Matching a wanted longitudinal speed of sound within crystals that contain gallium

Goal: find, among 9 crystals that contain gallium, one with a longitudinal speed of sound of 5.1 km/s (±0.1 km/s). Each candidate is calculated in turn with MACE-MPA-0+D3(BJ) in MACE 0.3.16.

The volume per atom of every candidate is already known from previous calculations:

```
candidate	structure	volume per atom (Å³)
Ga4SbAsP2	P-42m	22.762
GaAlAs2	P-4m2	22.855
LaGaB2O6	R3	11.782
GaSb	zinc blende	28.723
GaInP6O18	P1	12.793
GdAl2GaO6	R3	10.144
ScAlGaInO6	Cm	11.818
GaP	zinc blende	20.216
Al4GaAs5	I-4	22.802
```

Among crystals that contain gallium, those with a larger volume per atom have mostly had a lower longitudinal speed of sound in earlier results. That guides which candidate to try.

The first candidate is GaSb, with a longitudinal speed of sound of 4.0 km/s. As the value fell short of the target, Ga4SbAsP2, whose volume per atom is smaller at 22.762 Å³, was calculated next and gave 5.1 km/s. That is the one, so no further candidates need to be checked.